### Selecting one of the films that contain gallium by its band gap

The search covered 13 films that contain gallium, and the aim was a band gap of 1.29 eV, within 0.07 eV. The band gap was obtained for each candidate in turn with PBEsol in VASP.

Previous calculations supplied the mean nearest-neighbour distance of all candidates, which are set out in the following table.

```
candidate           crystal structure                     film  mean nearest-neighbour distance (Å)
Ga2RhRu(110)                  Heusler                    4.2 Å                                 2.58
GaAgTeSe(11-20)                  P3m1                    3.8 Å                                 2.50
Ga5Sb3As2(100)                      –  14 Å, As at the surface                                 2.67
TiGa3(100)                          –   8 Å, Ga at the surface                                 2.66
Ga3SbAs2(11-20)                  P3m1                    4.1 Å                                 2.44
Al2GaP2N(100)                    Imm2                    3.6 Å                                 2.08
GaIn(001)                           –   9 Å, Ga at the surface                                 2.98
GaIn3P4(010)                       Cm                    6.1 Å                                 2.44
Ga3In2SbAs4(11-20)                R3m                    4.2 Å                                 2.47
Ga5Sb4As(100)                     I-4                    9.5 Å                                 2.61
Sc2AlGaN4(11-20)                 P3m1                    6.6 Å                                 1.92
Al2GaAsP2(010)                   Imm2                    5.9 Å                                 2.36
GaNi2Bi(010)                   Pmc2_1                   18.0 Å                                 2.43
```

Among films that contain gallium, a larger mean nearest-neighbour distance had mostly gone with a smaller band gap in earlier results. The choice of candidates followed this trend. A first calculation, for Ga2RhRu(110), gave a band gap of 0.00 eV. As the value was below the target, Al2GaAsP2(010) was calculated next, having a smaller mean nearest-neighbour distance, 2.36 Å. It gave 0.21 eV. Since the result was too low, the search moved to Sc2AlGaN4(11-20), a crystal with a smaller mean nearest-neighbour distance of 1.92 Å. Its value was 2.23 eV. A straight line through the last two results put the target at a mean nearest-neighbour distance of about 2.12 Å. Of the candidates left, Al2GaP2N(100) came nearest, at 2.08 Å, and it gave 1.23 eV. This result met the target of 1.29 eV within the tolerance, so the crystal sought had been identified after four runs.